Finding the pressure that gives ZrHf2O6 (Immm) the minimum direct gap we want

Which pressure gives ZrHf2O6 (Immm) a minimum direct gap of 3.56 eV, to within 0.01 eV? We find out by calculating with PBEsol in VASP. The runs are limited to 0, 3, 6 and 9 GPa, and nothing in between.

Our first try is at 0 GPa, and it comes out at 3.52 eV.

Starting at an end of the range, we get a value that is too low. That leaves one direction to search in. 6 GPa comes next and gives 3.59 eV.

If we draw a straight line through the last two points, it reaches the target near 3.4 GPa. We run the closest available setting, 3 GPa, and get 3.56 eV.

This one lands close enough to 3.56 eV, inside the tolerance, and the search ends.